Question: which of 15 crystals that contain magnesium has a band gap of 1.21 eV, within 0.10 eV? The band gap is calculated for one candidate at a time with PBE in CP2K.

The table gives the known mean atomic mass of each candidate.

```
candidate        structure  mean atomic mass (u)
MgTiIn2N4            P-6m2                    45
MgGeAsP                P-4                    51
MgOsO3                R-3c                    53
Ba3Mg2Zr3Sb10         Amm2                   108
MgAl3B8               Pmmm                    16
ScAlMgO4               R3m                    23
MgCd2SeS2             P3m1                    65
Ca2MgGe2Pb             I-4                    76
MgZnSiO4              C2/m                    26
MgCu2SiS4           Pmn2_1                    38
Mg2PCl                P3m1                    29
MgZnSn2O6           Pmc2_1                    42
NaMgSb              P4/nmm                    56
CaMgHfGe2             Cmmm                    78
MgSe           zinc blende                    52
```

Guide for the search: in crystals that contain magnesium, earlier results pair a higher mean atomic mass mostly with a smaller band gap.

First candidate: MgCu2SiS4, with a band gap of 1.45 eV. A higher mean atomic mass should lower the result. Candidate MgZnSn2O6 (42 u) gives 1.34 eV. The result is too high. The next candidate is MgTiIn2N4, with a higher mean atomic mass of 45 u. It gives 0.31 eV. End of search, three runs in total. By the results and the rule used to choose candidates, the mean atomic mass sought lies between 42 u and 45 u. No untried candidate has a mean atomic mass in this window. Closest: MgZnSn2O6, with 1.34 eV.